Search over biaxial strain in the (11-20) plane for a target density in W6MoN7 (P-6m2)

The aim is to find the biaxial strain in the (11-20) plane that brings the density of W6MoN7 (P-6m2) to 14.484 g/cm³, within 0.030 g/cm³. We answer this with r2SCAN in the unnamed code. The available settings are limited to 0, +1, +2 and +3 %.

The search begins at +2 %, which gives 14.714 g/cm³. The current value is too high. Since stretching a crystal usually lowers its density, the next run uses +3 % and gives 14.501 g/cm³. This value is within the tolerance, which ends the search.